The question was at which biaxial strain in the (0001) plane the c-axis Drude plasma energy of PdTe2 (CdI2 type) reaches 5.38 eV, within 0.03 eV. It was answered by calculations with PBEsol in Quantum ESPRESSO. The answer has to be looked for among -2.4, -1.2, 0, +1.2 and +2.4 %, since runs are possible at these settings only.

First, a run at 0 % was made, giving 5.51 eV.

Too high a value was obtained, and one run does not show which way to go. A second run at +1.2 % gave 5.39 eV.

The tolerance is met by this value, so the search was concluded.